Searching crystals of space group P3m1 for a target minimum optical phonon frequency

Which of 10 crystals of space group P3m1 has a minimum optical phonon frequency of 132.5 cm⁻¹, within 3.0 cm⁻¹? Candidates were calculated one after another with PET-OMat-S in UPET.

The bulk modulus of each candidate, known from earlier calculations, is listed in the following table.

```json
[
  {"candidate": "TaMo2CN2", "bulk modulus (GPa)": 337.2},
  {"candidate": "AlGa4InAs6", "bulk modulus (GPa)": 57.3},
  {"candidate": "LiAlS2", "bulk modulus (GPa)": 41.1},
  {"candidate": "CoNiMo", "bulk modulus (GPa)": 193.9},
  {"candidate": "InAuPdSb", "bulk modulus (GPa)": 79.3},
  {"candidate": "Mg2Cd2TeS3", "bulk modulus (GPa)": 46.3},
  {"candidate": "Mn4Hg2SeS5", "bulk modulus (GPa)": 54.6},
  {"candidate": "CuAgPt", "bulk modulus (GPa)": 151.0},
  {"candidate": "TaNbCrN3", "bulk modulus (GPa)": 266.8},
  {"candidate": "Zn5FeTe6", "bulk modulus (GPa)": 41.7}
]
```

The choice of the next candidate was based on earlier results for crystals of space group P3m1, in which a higher bulk modulus mostly accompanies a higher minimum optical phonon frequency.

For CoNiMo, the first candidate, the calculated minimum optical phonon frequency is 103.9 cm⁻¹.

Next, TaNbCrN3 was chosen for its higher bulk modulus of 266.8 GPa, since the previous value was too low. It yields 86.4 cm⁻¹.

For TaNbCrN3, the value departs from the target despite the rule of thumb, showing that the bulk modulus is not all that matters. We proceeded with the search. With the value below the target, we turned to TaMo2CN2, whose bulk modulus is higher at 337.2 GPa, giving 131.2 cm⁻¹.

With this result within the tolerance, the crystal meets the target of 132.5 cm⁻¹, and no further candidates were examined.